**Selecting from crystals of four elements by formation energy**

Among 10 crystals of four elements, we seek one with a formation energy of -1.6152 eV/atom (within 0.0800 eV/atom). Candidates are calculated singly, with PBEsol in SIESTA 5.4.2, until one meets this.

Previous calculations provide the volume per atom of each candidate, and the table below gathers them together.

```
candidate             volume per atom (Å³)
In4Te2SeS (I-4m2)                     26.9
BaCaMg4As4 (P2/m)                     25.1
BaLiPdH3 (P6_3/mmc)                   14.2
GaInCu2O4 (P-3m1)                     12.4
TiTaNbN3 (Imm2)                       10.2
Ca2VInO6 (P4/mmm)                     12.4
NaLaAl2Ge2 (Pmm2)                     23.2
MgSnSeS (R3m)                         22.7
Sr3Mn2Br2O5 (I4/mmm)                  16.3
Cu2Ag3PdSn2 (R3m)                     16.7
```

Within crystals of four elements, earlier calculations suggest that a larger volume per atom usually comes with a higher formation energy. That tendency guides which candidate is tried next.

1. The search begins with MgSnSeS, for which the calculation gives -0.9136 eV/atom.
2. The result is above the target. We therefore move to a smaller volume per atom and take Cu2Ag3PdSn2 (16.7 Å³), which gives 0.0004 eV/atom.
3. This goes against the rule of thumb: Cu2Ag3PdSn2 lies further from the target than before. Volume per atom is therefore not all that matters, and we carry on. As the result lies above the target, the next choice is TiTaNbN3, with a smaller volume per atom of 10.2 Å³. It gives -1.6569 eV/atom.

This is the crystal that was sought, so the search stops after three runs.